The refractive index at 589 nm of SrSnO3 (Imma) should come to 2.19, within 0.01. I searched for the biaxial strain in the (100) plane that does this, using PBEsol in VASP 6.6.1. The calculations can only be done at -2, -1, 0, +1 and +2 %, so those are the values to pick from.

The first run, at +1 %, gave 2.35. That is too high. One run doesn't tell which way to go, so I ran a second one at +2 %. It gave 2.41. A straight line through the two latest results hits the target near -1.7 %. The nearest setting is -2 %, and there the result was 2.20. So -2 % does it, with 2.20. In total I needed three runs.